**Biaxial strain in the (001) plane needed for a chosen minimum direct gap in MgF2 (rutile)**

Which biaxial strain in the (001) plane brings the minimum direct gap of MgF2 (rutile) to 9.03 eV within 0.01 eV? Runs with HSE06@PBE in GPAW answer this. Before the calculations, the structures were relaxed with PBE. The available settings are -2, -1, 0, +1 and +2 %. No other settings can be run.

First run: 0 %, giving 9.11 eV. Above target. With only one run the direction is unclear, so we test +2 %, which gives 8.97 eV.

A straight line through the last two runs reaches the target near +1.1 %. The closest available setting is +1 %, which gives 9.03 eV. That is close enough to 9.03 eV. The search stops after three runs.

The following table gives every run in sequence.

```
strain (%)  minimum direct gap (eV)
0                              9.11
2                              8.97
1                              9.03
```